At what share of Sb replaced by P does the Debye temperature of AlSb (zinc blende) come to 358.50 K, within a tolerance of 10.00 K? Calculations with PBEsol in VASP 6.6.1 are used to find out. Calculations for this entry are available only at 0, 25, 50, 75 and 100 %.

Starting at 75 %, the calculation gives 430.72 K. The result is above what is sought. To learn which way the setting should change, a second calculation is done at 25 %, which gives 316.82 K. A linear estimate from the last two results puts the target near 43 %, so the next run is at 50 %, the closest setting available, and gives 364.37 K. With this the result falls inside the tolerance, so no further runs are needed.